## Finding the pressure at which MoN (NiAs type) reaches a target maximum zone-centre phonon frequency without LO shift

At which pressure does the maximum zone-centre phonon frequency without LO shift of MoN (NiAs type) reach 570 cm⁻¹, within 2 cm⁻¹? I answer this with PET-OMat-S calculations in UPET. I can run calculations only at the following settings: 0, 2.5, 5, 7.5 and 10 GPa.

Run one, at 10 GPa: 591 cm⁻¹. My first run used the setting at one end of the range, and its result came out too high. That leaves only settings on one side, so I ran 7.5 GPa next, which gives 581 cm⁻¹.

Fitting a straight line to the last two runs, I expect the target near 4.8 GPa. The run at 5 GPa, the nearest option, gives 571 cm⁻¹. It matches the target of 570 cm⁻¹ within the tolerance. Search complete.

Table of runs, in order of execution:

```
pressure (GPa)  max. phonon at Γ, no LO shift (cm⁻¹)
10                                               591
7.5                                              581
5                                                571
```